Here the question is which of 10 crystals of space group P2_1 reaches a minimum direct gap of 3.86 eV, within 0.09 eV. The candidates are calculated with PBE in Quantum ESPRESSO, one at a time. The following table lists the candidates together with their mean atomic mass, which is already known.

| candidate | mean atomic mass (u) |
|---|---|
| YNbO4 | 40.97 |
| YTaO4 | 55.64 |
| NbAlO4 | 30.65 |
| Co2SbAsS2 | 63.11 |
| LuTaO4 | 69.99 |
| AlPO4 | 20.33 |
| SiGeN2O | 28.95 |
| LiAgGeS3 | 47.27 |
| KBiP2Se6 | 78.39 |
| Al2GaAsN2 | 37.77 |

The choice is guided by earlier results for crystals of space group P2_1. In these, a higher mean atomic mass mostly comes with a smaller minimum direct gap. We begin with NbAlO4. Its minimum direct gap comes out as 2.73 eV. As the value falls short of the target, a crystal with a lower mean atomic mass is chosen next. This is AlPO4, at 20.33 u, and the result is 5.54 eV. A straight line through the last two results puts the target at a mean atomic mass of about 26.50 u. Of the remaining candidates, SiGeN2O comes nearest, with 28.95 u, and gives 3.64 eV. After three runs, it is worth taking stock. The rule behind the search, together with the values computed so far, places the wanted mean atomic mass between 20.33 u and 28.95 u. None of the candidates left to try has a value in that interval, so the search stops at this point. Of the crystals computed, SiGeN2O came closest, at 3.64 eV.